For K3NaS2O8 (P-3m1), the pressure giving a lattice parameter a of 5.390 Å within 0.020 Å is located with PET-MAD-S 1.6 calculations in UPET. Computations were restricted to 0, 2.5, 5, 7.5 and 10 GPa.

The first run, at 2.5 GPa, gives 5.553 Å. The current value is too high, and pressure usually shortens the lattice parameters. Accordingly, 5 GPa is tried next and yields 5.469 Å. From a straight line through the last two results, the target lies at about 7.4 GPa. We run at 7.5 GPa, the nearest setting available, and obtain 5.399 Å. This lies within tolerance, so the search stops after three runs.